## A screen of crystals that contain gallium for a chosen band gap

Here the aim was a band gap of 1.8 eV, within 0.1 eV, among 15 crystals that contain gallium. Each candidate was calculated in turn at the r2SCAN level in VASP. For every candidate, the mean atomic mass is available beforehand, as listed below.

| candidate | mean atomic mass (u) |
|---|---|
| GaInAg2S4 (I-42m) | 66.1 |
| AlGa4As5 (Imm2) | 68.0 |
| V4GaS8 (F-43m) | 40.8 |
| AlGaIn2As3P (Pmm2) | 72.8 |
| GaB4As5 (Cm) | 48.8 |
| AlGa2N3 (Cmc2_1) | 34.7 |
| Ga8AgAu (C222) | 86.3 |
| Ga7Sb2As5 (R3m) | 79.0 |
| AlGaIn2P4 (P-4m2) | 56.3 |
| GaP (NiAs type) | 50.3 |
| Al2Ga3InN6 (R3) | 38.5 |
| GaInB2As4 (P4/mmm) | 63.2 |
| Sc3GaO6 (R3) | 30.1 |
| GaInSb2 (R-3m) | 107.0 |
| YSc6GaN8 (C2) | 33.8 |

For crystals that contain gallium, earlier results indicate that the band gap is mostly smaller where the mean atomic mass is higher. This served as a guide in the search. We began with AlGa2N3, whose band gap comes out as 3.2 eV. Being too high, the value calls for a higher mean atomic mass. For AlGaIn2P4, with 56.3 u, the result is 1.8 eV. With this result within the tolerance, the crystal meets the target of 1.8 eV, and no further candidates were examined.